### Adjusting the pressure to bring CoCu2Sn (Heusler) to a target net spin moment per atom

Search for the pressure that brings the net spin moment per atom of CoCu2Sn (Heusler) to 0.188 μB, within 0.004 μB, using PBEsol calculations in VASP 6.6.1. We are restricted to 0, 2, 4 and 8 GPa. Any other setting cannot be run.

Starting at 0 GPa gives 0.199 μB. An end setting was used first and its value is too high. Only one side is left to search, and 4 GPa comes next, with 0.179 μB. From a linear estimate the target lies at about 2.2 GPa. The run at 2 GPa, as near as is available, gives 0.189 μB. Inside the tolerance, so search finished. Total: three runs.